For WC (P-6m2), the isotropic strain is adjusted until the volume per atom comes to 10.28 Å³, within 0.05 Å³. The volume per atom is calculated with r2SCAN in the unnamed code. Runs are available only at -3, -2.5, -2, -1.5, -1, -0.5 and 0 %.

At 0 %, the first run gives 10.42 Å³.
So far the result is too high. Because a stretched lattice has more volume per atom, the search moved to -1.5 %. That run gave 9.95 Å³.
From a straight line through the last two runs, the target lies at about -0.45 %. At -0.5 %, the nearest setting, the result is 10.26 Å³.
The search finished after three runs. The last result is within the tolerance.